## Screening crystals of space group R-3 by mean nearest-neighbour distance

Among 15 crystals of space group R-3, I looked for one with a mean nearest-neighbour distance of 2.200 Å, within 0.040 Å, calculating the mean nearest-neighbour distance with rev-vdW-DF2 in VASP for one candidate at a time. For all candidates the mean atomic mass was already available, as follows:

```json
[
  {"candidate": "SnPS3", "mean atomic mass (u)": 49.17},
  {"candidate": "VCl3", "mean atomic mass (u)": 39.32},
  {"candidate": "CrSnTe3", "mean atomic mass (u)": 110.70},
  {"candidate": "MgGeO3", "mean atomic mass (u)": 28.99},
  {"candidate": "FePTe3", "mean atomic mass (u)": 93.92},
  {"candidate": "Si2H2O3", "mean atomic mass (u)": 15.17},
  {"candidate": "GeSnO3", "mean atomic mass (u)": 47.87},
  {"candidate": "MgSnO3", "mean atomic mass (u)": 38.20},
  {"candidate": "AlPSe3", "mean atomic mass (u)": 58.97},
  {"candidate": "HfCl3", "mean atomic mass (u)": 71.21},
  {"candidate": "GaPSe3", "mean atomic mass (u)": 67.52},
  {"candidate": "TiCl3", "mean atomic mass (u)": 38.55},
  {"candidate": "ZnSnO3", "mean atomic mass (u)": 46.42},
  {"candidate": "TiW2Se6", "mean atomic mass (u)": 98.82},
  {"candidate": "LiCoPO4", "mean atomic mass (u)": 22.98}
]
```

For crystals of space group R-3, earlier results indicate that the mean nearest-neighbour distance is mostly larger where the mean atomic mass is higher. The choice of candidates followed this.

The search began with ZnSnO3, which gave 2.043 Å. The result being too low, the next candidate was AlPSe3, which has a higher mean atomic mass (58.97 u). It gave 2.420 Å. From a linear estimate through the last two results, a mean atomic mass of about 51.65 u would be needed. The nearest candidate left was SnPS3, at 49.17 u, giving 2.227 Å. The search can stop here, as this crystal matches the target value, 2.200 Å.